Determination of the biaxial strain in the (0001) plane at which MgCdGeSnO6 (R3) attains a target mean nearest-neighbour distance

The aim is to find the biaxial strain in the (0001) plane at which the mean nearest-neighbour distance of MgCdGeSnO6 (R3) equals 1.9900 Å to within 0.0030 Å. Calculations were performed with vdW-DF-cx in SIESTA. The computed settings are restricted to -3, -1.5, 0, +1.5 and +3 %.

The search starts at 0 %, with a result of 1.9993 Å. Because stretching a crystal usually moves its atoms apart and the present value is too high, setting -3 % was taken next. It gave 1.9709 Å. Drawing a straight line through the last two points places the target at about -1.0 %. The run at -1.5 %, the nearest available setting, gives 1.9847 Å. The target of 1.9900 Å lies between the results for the neighbouring settings -1.5 % and 0 %, but neither is within the tolerance. The closest is -1.5 %, with 1.9847 Å. Linear interpolation between the two results reaches the target at about -1.0 %.